At which share of Zn replaced by Mg does the mean nearest-neighbour distance of ZnSiN2 (Pna2_1) reach 1.8538 Å, within 0.0004 Å? Calculations with BLYP in SIESTA can answer this. Runs were possible at a fixed set of settings only. These were 0, 25, 50, 75 and 100 %.

At 100 %, the calculation gives 1.8562 Å. With 75 %, the value is 1.8545 Å. This setting comes next because the first run, at one end of the range, gave a value that was too high. Only one side was left to try. That step went the right way but not far enough. So we go on to 50 %. It gives 1.8525 Å. So the search stops here. The results for 50 % and 75 %, which are neighbours, enclose 1.8538 Å. Still, neither is within the tolerance. The closer result belongs to 75 %: 1.8545 Å. A straight line between the two would meet the target at about 66 %.